The target is a volume per atom of 12.537 Å³ ± 0.005 Å³ for HfSnO4 (P2_1/c). The strain along [001] under uniaxial stress is varied and each setting is evaluated with PBEsol in CP2K. Calculations are available only at the following settings: 0, +1, +2 and +3 %.

The first setting, +2 %, yields 12.575 Å³. The result so far is too high. Given that stretching a crystal usually gives it more volume, +1 % is chosen next and yields 12.540 Å³. With this result inside the tolerance, the search concludes after two runs.